Among 14 crystals that contain tin, one with a bulk modulus of 54.2 GPa, within 6.0 GPa, is sought. Calculations use SevenNet-0 in SevenNet 0.13.0, one candidate per run. For each candidate, volume per atom is already available from earlier calculations:

| candidate | structure | volume per atom (Å³) |
|---|---|---|
| SnPb3Te4 | P4/mmm | 34.811 |
| Ti3SnPb2O9 | P-3m1 | 12.466 |
| Ba4TlCdSn2 | R-3m | 39.014 |
| SnSiO4 | F-43m | 22.841 |
| Hf2GeSnO8 | P2/m | 11.921 |
| MnCoSn2 | Imm2 | 18.192 |
| SiSn2PbO8 | P2 | 11.618 |
| SnPb4Se3S2 | R-3m | 28.426 |
| Sr2Ca4GeSnO2 | Cmmm | 23.761 |
| Zn2GeSnAs4 | I-4 | 24.903 |
| Cs2SnPbF6 | P4/mmm | 22.855 |
| AlCu6Sn | Pmm2 | 13.430 |
| Si3SnO8 | Imm2 | 9.131 |
| GaCu6Sn | P-6m2 | 13.557 |

For crystals that contain tin, earlier results show that those with a larger volume per atom mostly have a lower bulk modulus. The next candidate is chosen on this basis.

Ba4TlCdSn2 is calculated first. Its bulk modulus is 19.6 GPa.

Since the value falls short of the target, SnPb3Te4 is chosen next for its smaller volume per atom of 34.811 Å³. Result: 38.3 GPa.

By a linear estimate from the last two results, the target lies at a volume per atom near 31.237 Å³. SnPb4Se3S2, at 28.426 Å³, is the closest remaining candidate and gives 45.7 GPa.

From a straight line through the two latest results, the target corresponds to a volume per atom of about 21.092 Å³. The next candidate is SnSiO4, at 22.841 Å³, with a result of 101.9 GPa.

A straight line through the last two results places the target at a volume per atom of about 27.581 Å³. Of the remaining candidates, Zn2GeSnAs4 is nearest, at 24.903 Å³, and gives 52.0 GPa.

This crystal satisfies the requirement, so no further candidates are checked. Total: five runs.